The aim is to find, among 11 crystals of space group C2/c, one with a minimum direct gap of 2.25 eV to within 0.10 eV. Each candidate is calculated in turn with PBE in VASP 6.6.1.

We start from the mean atomic mass of each candidate, already available and shown below.

| candidate | mean atomic mass (u) |
|---|---|
| LiAuO2 | 59 |
| Nb2O5 | 38 |
| V2O5 | 26 |
| ZrSi2O6 | 27 |
| LiAuS2 | 67 |
| NiP2 | 40 |
| Li2TaNbO6 | 38 |
| Ta2O5 | 63 |
| ScAuO3 | 58 |
| MgTiO3 | 24 |
| Zn3As2O8 | 36 |

The choice is guided by earlier results for crystals of space group C2/c: where the mean atomic mass is higher, the minimum direct gap is mostly smaller.

1. The first result, for NiP2, is 0.43 eV.
2. The result falls short of the target. We move to a lower mean atomic mass and take MgTiO3 (24 u), which yields 3.93 eV.
3. The straight line through the last two results reaches the target at a mean atomic mass of about 32 u. Next is Zn3As2O8, whose mean atomic mass of 36 u is nearest, and the result is 2.29 eV.

The result is close enough to 2.25 eV, and this crystal completes the search.